## Candidate selection for a required lattice parameter c among crystals of space group I-42d

This memo sets out a search among 12 crystals of space group I-42d for a lattice parameter c of 10.9138 Å within 0.1000 Å, calculating one candidate at a time with PBE+D3(BJ) in GPAW.

Each candidate's mean atomic mass is known in advance, as shown here.

\begin{tabular}{lr}
\hline
candidate & mean atomic mass (u) \\
\hline
SiS2 & 30.74 \\
GeS2 & 45.58 \\
CdSnAs2 & 95.24 \\
HfS2 & 80.87 \\
GaAgTe2 & 108.20 \\
CdGeAs2 & 83.72 \\
MgCdTe2 & 97.98 \\
AlCuS2 & 38.66 \\
ZnGeAs2 & 71.96 \\
AgInTe2 & 119.47 \\
AlCuTe2 & 86.43 \\
GaCuS2 & 49.35 \\
\hline
\end{tabular}

Earlier results for crystals of space group I-42d show that those with a higher mean atomic mass mostly have a larger lattice parameter c. This guides the choice of candidates. CdSnAs2 was calculated first and gives 12.0122 Å. Being too high, this points towards a lower mean atomic mass. The candidate ZnGeAs2, with a mean atomic mass of 71.96 u, gives 11.2164 Å. The value exceeds the target. We therefore moved to GaCuS2, whose mean atomic mass is lower at 49.35 u, and obtained 10.5665 Å. Outcome: no match found. The guiding rule, taken together with the results so far, places the mean atomic mass of the required crystal between 49.35 u and 71.96 u. No untried candidate lies in that interval. Closest result recorded: ZnGeAs2, with 11.2164 Å.